**Tuning the in-plane stress of NiPt7Si5Ge3 (Pm) by biaxial strain in the (001) plane**

This search finds the biaxial strain in the (001) plane for which NiPt7Si5Ge3 (Pm) reaches an in-plane stress of -2.7 GPa, with a tolerance of 0.5 GPa. Runs use MACE-MPA-0 in MACE. Calculations can be set up at -2.4, -1.2, +1.2 and +2.4 % and at no other settings.

Starting at +1.2 % gives 2.5 GPa. The current value is too high, and more stretching needs more tensile stress. The search therefore moves to -2.4 %. The result there is -5.8 GPa. The last two runs, joined by a straight line, meet the target at roughly -1.1 %. The next run is at -1.2 %: -2.8 GPa. This is close enough to -2.7 GPa. The search is complete.

The following table summarizes each run in the sequence in which it was carried out.

| strain (%) | in-plane stress (GPa) |
|---|---|
| 1.2 | 2.5 |
| -2.4 | -5.8 |
| -1.2 | -2.8 |